# Searching crystals that contain sulfur for a target volume per atom

In this exercise, the volume per atom of 13 crystals that contain sulfur is calculated one candidate at a time, using PBE in VASP 6.6.1, until one comes within 0.600 Å³ of 12.204 Å³.

The following table gives the known mean atomic mass for each candidate.

| candidate | mean atomic mass (u) |
|---|---|
| InTl2SbS4 (P-42c) | 97 |
| Zn3CdHg2S6 (P1) | 75 |
| ZnHgS2 (P6_3mc) | 83 |
| FeS (Pnma) | 44 |
| Cd5Te4S (R3m) | 110 |
| CdCu2SnS4 (I-42m) | 61 |
| GdAgS2 (R3m) | 82 |
| Pb5Te2S3 (I-4m2) | 139 |
| Nd6MnSi2S14 (P3) | 62 |
| Sr2ScS3F (I4mm) | 48 |
| Zn3Cd2SeS4 (R3m) | 63 |
| MgCdSeS (Cm) | 62 |
| Mg4Se3S (Pm-3m) | 46 |

Among crystals that contain sulfur, a higher mean atomic mass has mostly gone with a larger volume per atom in earlier results. This helps us decide which candidate to try.

For Zn3Cd2SeS4, the first candidate, the calculated volume per atom is 23.169 Å³.

Since the value is too high, we try FeS, whose mean atomic mass is lower at 44 u. The result is 11.973 Å³.

This is the crystal we were looking for, so the search stops here.